# Biaxial strain in the (0001) plane as a route to a target strain normal to the plane in AlGaO3 (R3c)

Which biaxial strain in the (0001) plane gives AlGaO3 (R3c) a strain normal to the plane of 0.5 %, within 0.1 %, is determined here by calculations with PBE in VASP 6.6.1. Runs could be performed at -1.6, -0.8, +0.8 and +1.6 % and at no other settings.

Starting at +1.6 %, the value obtained is −0.9 %. Here the value was too low, and a crystal that is stretched in a plane usually gets thinner across it. The next setting chosen on that basis was +0.8 %, giving −0.5 %. Continuing in the same direction to −0.8 % gives 0.5 %, since the last step did not go far enough. Since this is within the tolerance of the target value, the search was complete after three runs.